# Searching chlorine-doped crystals for a target change in volume per atom

Using PBE in Quantum ESPRESSO 7.5, we look through 11 chlorine-doped crystals one by one for a change in volume per atom of 3.899 %, within 0.200 %.

The table below lists the distance to the site's neighbours for each candidate, taken from earlier calculations.

| candidate | crystal structure | defect | mean distance to neighbours (Å) |
|---|---|---|---|
| LaHO | P4/nmm | Cl-doped, cell of 24 atoms | 2.811 |
| Pb2SeS | R-3m | Cl-doped, cell of 28 atoms | 3.187 |
| LaRu3B2 | P6/mmm | Cl-doped, cell of 36 atoms | 2.354 |
| Ag2O | Pn-3m | Cl-doped, cell of 24 atoms | 2.460 |
| Y2SiGeO7 | Cm | Cl-doped, cell of 33 atoms | 2.547 |
| HgCdTe2 | R3m | Cl-doped, cell of 28 atoms | 3.122 |
| AlInS3 | R-3 | Cl-doped, cell of 30 atoms | 2.765 |
| SrS | rock salt | Cl-doped, cell of 32 atoms | 3.123 |
| ZnO | wurtzite | Cl-doped, cell of 36 atoms | 2.428 |
| Hf4C3N | R-3m | Cl-doped, cell of 32 atoms | 2.501 |
| TaNb3O8 | Cmmm | Cl-doped, cell of 24 atoms | 2.518 |

The choice is guided by earlier results for chlorine-doped crystals, in which candidates with a larger distance to the site's neighbours mostly have a smaller change in volume per atom. For Cl-doped Pb2SeS, the first candidate, the calculated change in volume per atom is 1.273 %. Since the value is too low, a crystal with a smaller distance to the site's neighbours comes next. That is Cl-doped AlInS3, at 2.765 Å, and it yields 2.143 %. The result is too low. Choosing a smaller distance to the site's neighbours, we take Cl-doped TaNb3O8, whose distance to the site's neighbours is 2.518 Å, and get 3.925 %. The result meets the target of 3.899 %, so this is the crystal we wanted.